**Locating the strain along [100] under uniaxial stress that yields a desired volume per atom for ZnCd2S3 (I-4m2)**

For ZnCd2S3 (I-4m2), we vary the strain along [100] under uniaxial stress until the volume per atom matches 23.217 Å³ to within 0.020 Å³, calculated with Stillinger-Weber in LAMMPS 22 Jul 2025. Only the settings 0, +1, +2 and +3 % are admissible for the calculations.

Starting from 0 %, the calculation gives 23.000 Å³. +1 % is chosen next because the value is too low and stretching a crystal usually gives it more volume. This run gives 23.112 Å³. Linear estimation from the two latest runs gives about +1.9 %. The nearest available setting is +2 %, which returns 23.223 Å³. No further adjustment is required, as this result meets the tolerance.